**Locating the biaxial strain in the (0001) plane at which As (R-3m) attains a prescribed minimum optical phonon frequency**

For As (R-3m), the aim is to find the biaxial strain in the (0001) plane at which the minimum optical phonon frequency comes to 160.31 cm⁻¹ within 0.80 cm⁻¹. Calculations with PET-OMat-S+D3(BJ), carried out in UPET 0.3.1, settle the matter. Only the settings -1.2, 0, +1.2 and +2.4 % are open to calculation, which means that the value in question has to be located within this fixed set.

The search opens with a run at 0 %, which gives 171.03 cm⁻¹. This is too high, and since a single run does not show which way to go, a second run is made at +2.4 %. It gives 160.64 cm⁻¹. This lies within the tolerance, and the search ends here.